The band gap across crystals that contain bromine and the search for a match

Using r2SCAN+D4 in the unnamed plane-wave code, we went through 11 crystals that contain bromine one candidate at a time, looking for one with a band gap of 6.1 eV, within 0.2 eV. The mean atomic mass of each candidate is already available, as the following table shows.

\begin{tabular}{lrr}
\hline
candidate & structure & mean atomic mass (u) \\
\hline
RbBr & zinc blende & 82.7 \\
BaBr2 & Pnma & 99.0 \\
SrBr2 & Pnma & 82.5 \\
CaBr2 & Pnnm & 66.6 \\
NH4Br & P4/nmm & 16.3 \\
MnBr2 & R-3m & 71.6 \\
KBr & CsCl type & 59.5 \\
FeBr3 & R-3 & 73.9 \\
CsHgBr3 & cubic perovskite & 114.6 \\
BeBr2 & Ibam & 56.3 \\
HgBr & I4/mmm & 140.2 \\
\hline
\end{tabular}

Earlier results for crystals that contain bromine show that those with a higher mean atomic mass mostly have a smaller band gap, and we use this to guide the choice among them. Calculating BaBr2 first, we find a band gap of 4.7 eV. The result falls short of the target, which points to a lower mean atomic mass. We therefore take MnBr2 (71.6 u) and obtain 2.5 eV. Against expectation, the value for MnBr2 moved away from the target, so the mean atomic mass is only part of the picture. We continue nonetheless. Being below the target, this calls for a candidate with a lower mean atomic mass. BeBr2, at 56.3 u, gives 6.0 eV. The result falls within the tolerance, so this is the crystal the search was after.